Which of 9 crystals of space group R-3m has a mean nearest-neighbour distance of 3.5888 Å, to within 0.0400 Å, is determined by calculating one candidate after another with PET-MAD-S 1.6 in UPET. The following table gives the known mean atomic mass of each candidate.

```
candidate,mean atomic mass (u)
Y,88.91
Nb2SiC,56.48
KScTe2,84.81
Ti6NbN7,34.15
Ca3MgC4N8,19.04
TiNbC2,41.20
Ti4C3,32.50
Ga2SbF,70.05
SrCaF4,33.95
```

The choice of the next candidate was guided by earlier results for crystals of space group R-3m, according to which the mean nearest-neighbour distance mostly rises with the mean atomic mass.

The calculation for Ca3MgC4N8, chosen as the first candidate, gives 1.5134 Å. With the result below the target, Y is selected next for its higher mean atomic mass of 88.91 u. This yields 3.5753 Å. This crystal is thus the one sought, and no further candidates were calculated. In total, two runs were made.